Finding a crystal with a given c-axis thermal expansion coefficient at 300 K among crystals of three elements

Which of 12 crystals of three elements has a c-axis thermal expansion coefficient at 300 K of 16 ×10⁻⁶/K, within 1 ×10⁻⁶/K? We calculate the c-axis thermal expansion coefficient at 300 K for one candidate at a time, with PET-OMAD-S in UPET. Earlier work gives us the bulk modulus for all candidates. The table collects them.

| candidate | structure | bulk modulus (GPa) |
|---|---|---|
| CdGeN2 | R3m | 127.3 |
| SrAl2Si2 | P-3m1 | 57.5 |
| WMoSi4 | P4/mmm | 207.6 |
| LiNO3 | R-3c | 43.1 |
| AlIn2N3 | P3m1 | 148.1 |
| PbClF | P4/nmm | 54.1 |
| TaNbMo2 | P4/mmm | 208.3 |
| NaCaP | P-62m | 43.0 |
| LiNbS2 | P6_3/mmc | 80.4 |
| Sr2IN | R-3m | 43.6 |
| InAg2Au | P-3m1 | 103.5 |
| Zn2BeS3 | P3m1 | 81.0 |

The choice follows a trend from earlier results for crystals of three elements: a higher bulk modulus mostly comes with a smaller c-axis thermal expansion coefficient at 300 K.

1. Candidate one is TaNbMo2. The calculation gives 7 ×10⁻⁶/K.
2. The value falls short. We choose WMoSi4, whose bulk modulus of 207.6 GPa is lower. The calculation yields 7 ×10⁻⁶/K.
3. This is too low. So we pick a crystal with a lower bulk modulus: AlIn2N3, with 148.1 GPa. It gives 1 ×10⁻⁶/K.
4. The rule of thumb fails for AlIn2N3. Its value moves the wrong way. The bulk modulus explains only part of the trend. The search continues. We need a higher value, so we move to a lower bulk modulus. Zn2BeS3 has 81.0 GPa and gives 7 ×10⁻⁶/K.
5. Below the target. Next comes NaCaP, with a lower bulk modulus of 43.0 GPa. It gives 16 ×10⁻⁶/K.

This is the crystal we are looking for, so the search ends.